The question is which of 11 crystals of space group P3m1 has a Debye temperature of 312.1 K, within 9.0 K. We calculate the Debye temperature one candidate at a time with MACE-MPA-0 in MACE.

We already have the mean atomic mass for all candidates, as shown in the table.

| candidate | mean atomic mass (u) |
|---|---|
| Mg2Cd2TeS3 | 62.15 |
| Co2NiIr | 92.19 |
| TaMo5N6 | 62.06 |
| Cd6TeSe4S | 95.83 |
| TiMnBiAs | 96.68 |
| Ca4AlGa3Si4H4 | 32.05 |
| CaTiSeO2 | 39.78 |
| AlIn3P3N | 59.80 |
| MgGeAsN | 46.47 |
| GaIn5As5P | 87.45 |
| ZrHfSnO6 | 53.82 |

The choice is guided by earlier results for crystals of space group P3m1, where a higher mean atomic mass usually came with a lower Debye temperature. The first candidate is CaTiSeO2, and its Debye temperature comes out at 406.1 K. Above target, so on to TaMo5N6, where the mean atomic mass is higher (62.06 u). It gives 290.9 K. Linear estimate from the last two results: a mean atomic mass of about 57.96 u. Among the candidates left, AlIn3P3N is closest (59.80 u) and gives 327.6 K. Closing note on this search. The results so far, read together with the guiding rule, put the mean atomic mass of the wanted crystal between 59.80 u and 62.06 u. Among the candidates not yet tried, none has a mean atomic mass in that range. Nearest so far: 327.6 K, for AlIn3P3N.